Target: a band gap of 0.8 eV within 0.1 eV. Candidates: 15 crystals that contain lead. Calculations: r2SCAN+rVV10, the unnamed code, one at a time. Values of formation energy from earlier calculations are as follows.

| candidate | formation energy (eV/atom) |
|---|---|
| BaNb2Al2Pb3O12 (I4mm) | -2.627 |
| SiSn2PbO8 (P2) | -1.855 |
| TaNbAl2Pb4O12 (I4/mmm) | -2.446 |
| Li2Nb2PbO7 (I4/mmm) | -2.565 |
| SrPb3O4 (I4mm) | -1.642 |
| NbPb2BiO6 (Pmm2) | -1.813 |
| ZrSnPb2O6 (Fm-3m) | -2.196 |
| CaTi2PbO6 (P4/mmm) | -3.019 |
| PbHCl2 (P2_1/c) | -0.696 |
| Na9Pb4 (Cmcm) | -0.227 |
| SiPbTeC (R3m) | 0.577 |
| Sr3PbO4 (Amm2) | -2.595 |
| PbSb4Te7 (P-3m1) | -0.187 |
| ZrTiPb2O6 (I4/m) | -2.668 |
| SnPbSeS (Pmc2_1) | -0.614 |

In earlier results for crystals that contain lead, the band gap is mostly smaller where the formation energy is higher. This is used to select among the candidates.

For BaNb2Al2Pb3O12, the first candidate, the band gap is 1.4 eV. Too high. Next candidate, higher in formation energy: SiSn2PbO8 (-1.855 eV/atom), with 1.5 eV. The result for SiSn2PbO8 moved away from the target, against the rule of thumb. So formation energy is not all that counts. The search continues. Since the last result is too high, the next candidate has a higher formation energy: PbHCl2, at -0.696 eV/atom, giving 1.0 eV. Linear estimate from the last two results: formation energy about -0.232 eV/atom. Closest remaining candidate: Na9Pb4, at -0.227 eV/atom. Result: 0.0 eV. The last two results, joined by a straight line, place the target near a formation energy of -0.602 eV/atom. SnPbSeS, with -0.614 eV/atom, comes nearest and gives 0.8 eV. The result matches the target 0.8 eV, so this is the crystal looked for. The search stops after five runs.